# Control of the band gap of K3Sb (P6_3/mmc) through the pressure

The aim was a band gap of 2.53 eV for K3Sb (P6_3/mmc), within 0.02 eV, by varying the pressure. Calculations used GLLB-SC in GPAW. Structural relaxation had been done with r2SCAN before these calculations. Only 0, 1, 2 and 4 GPa are available as settings for the runs.

The first run, at 4 GPa, gives 2.75 eV.

Since the first run used an extreme setting and came out too high, the search could only continue in one direction. 1 GPa was next and gave 2.53 eV. The search stops here, since the result matches 2.53 eV within the tolerance.